We determine the pressure at which the density of Ba4Ti3O10 (Cmce) reaches 6.46 g/cm³ within 0.02 g/cm³, using PBEsol calculations in Quantum ESPRESSO. We considered exclusively the values 0, 3, 6 and 9 GPa.

The first run, at 0 GPa, gives 6.09 g/cm³.

At this stage the result is too low. It is known that pressure raises the density. The search therefore moves to 3 GPa, which yields 6.23 g/cm³.

Following a straight line through the latest pair of runs points to roughly 7.9 GPa. The calculation at 9 GPa returns 6.45 g/cm³.

The result agrees with the target of 6.46 g/cm³ within the tolerance, and the search is complete.